The aim is to find the biaxial strain in the (100) plane at which the maximum zone-centre phonon frequency without LO shift of CaC2 (I4/mmm) equals 1856.41 cm⁻¹ to within 1.00 cm⁻¹. I use PET-OMAD-S calculations carried out with UPET 0.3.1. The settings available to me were 0, +0.8, +1.6 and +2.4 %, and I have no results in between.

A first calculation at +1.6 % results in 1841.61 cm⁻¹. The value so far falls short of the target. To find the right direction, I make a second run at +2.4 % and find 1835.32 cm⁻¹.

A straight line through the last two runs reaches the target at about −0.28 %. The nearest available setting is 0 %, which gives 1856.03 cm⁻¹. This matches the target of 1856.41 cm⁻¹ within the tolerance, so I stopped the search after three runs.